Which of 10 crystals that contain tin has an effective electron mass of 0.26 mₑ, within 0.02 mₑ? Candidates are calculated one at a time with PBEsol in VASP. The minimum direct gap of each candidate is known from earlier calculations. The values are listed below.

| candidate | minimum direct gap (eV) |
|---|---|
| Sr2HfSnO6 (I4/m) | 4.17 |
| Mg4GeSnO8 (P2/m) | 3.09 |
| Ge3SnO8 (P2) | 1.64 |
| HfTi2SnO8 (P2) | 3.15 |
| Hf2Ge3SnO9 (P3m1) | 3.16 |
| Hf3SnSe8 (P-4) | 1.52 |
| TiSnPb2O6 (Amm2) | 2.20 |
| SiGe2SnO8 (C2/m) | 1.83 |
| ZnSn2O5 (Cmcm) | 1.11 |
| Mg4SiSnO8 (I-4) | 2.83 |

The choice of candidates is guided by earlier results for crystals that contain tin. In these, the effective electron mass is mostly larger when the minimum direct gap is larger.

For Ge3SnO8, the first candidate, the effective electron mass is 0.20 mₑ.

The value lies below the target. The next choice is SiGe2SnO8, with a larger minimum direct gap of 1.83 eV. It gives 0.26 mₑ.

SiGe2SnO8 meets the target with 0.26 mₑ after two runs.